We want to find the strain along [001] under uniaxial stress at which FeW (Cmmm) has a uniaxial stress of -2.676 GPa, with a tolerance of 0.500 GPa. To do this, we run PBEsol calculations in VASP at several settings. The available settings are -2, -1, +1 and +2 %. Any answer therefore has to be one of these values.

The first run, at +2 %, gives 5.109 GPa.
The result so far is too high. Since more stretching needs more tensile stress, the next setting should lie on the side that corrects this, so we ran -1 %, which gave -2.487 GPa.
This result meets the target within the tolerance, so we stopped the search at this point.